**Longitudinal speed of sound of crystals of three elements: search for a set value**

Question: which of the 15 crystals of three elements has a longitudinal speed of sound of 4.7 km/s, within 0.2 km/s? The longitudinal speed of sound is calculated with SevenNet-0+D3(BJ) in SevenNet 0.13.0, one candidate at a time.

Candidates and their known mean atomic mass:

| candidate | structure | mean atomic mass (u) |
|---|---|---|
| KNbO3 | R3m | 36 |
| TaNbN2 | Imm2 | 75 |
| TiSiO4 | R-3m | 23 |
| Zr3HfS8 | P-43m | 59 |
| MgSiO3 | C2/m | 20 |
| LuGaO3 | C2/m | 59 |
| BaLiF3 | cubic perovskite | 40 |
| Ru4SiGe3 | R3 | 81 |
| ZnIn2Se4 | Aem2 | 87 |
| Sc2InN3 | Immm | 41 |
| In4Te3S3 | P1 | 94 |
| Al2InP3 | Imm2 | 44 |
| BaSnO3 | cubic perovskite | 61 |
| TaNb5O15 | P1 | 42 |
| ScInO3 | R3m | 42 |

Earlier results for crystals of three elements show that those with a higher mean atomic mass mostly have a lower longitudinal speed of sound. This guides the choice among the candidates.

Starting with BaSnO3, the longitudinal speed of sound comes out as 6.0 km/s. Too high, so a crystal with a higher mean atomic mass is next: Ru4SiGe3, with mean atomic mass 81 u. It gives 4.6 km/s. The result matches the target 4.7 km/s, so this is the crystal looked for. The search stops after two runs.